The aim here is to find the biaxial strain in the (110) plane that gives CoNi2Si6 (I4/mmm) a volume per atom of 13.17 Å³ within 0.01 Å³. All calculations were done with PBE in the unnamed plane-wave code. Only -1, -0.5, 0, +0.5 and +1 % can be used as settings.

I started at 0 %, which gives 13.11 Å³. At this point the result was too low. It is known that stretching a crystal usually gives it more volume, so the next run used +0.5 % and gave 13.17 Å³. This is within the tolerance of the target, so I stopped the search here.